We want to find the strain along [001] under uniaxial stress at which HfSeS (P2_1/m) has a density of 6.74 g/cm³, to within 0.01 g/cm³, using r2SCAN+rVV10 calculations in VASP 6.6.1. Calculations are available only at the following settings: -1.6, -0.8, 0, +0.8 and +1.6 %.

The first run, at 0 %, gives 6.71 g/cm³. The value so far is too low. Since stretching a crystal usually lowers its density, the next setting to try is -0.8 %, which gives 6.74 g/cm³. With that, the target is met within the tolerance, and the search ends.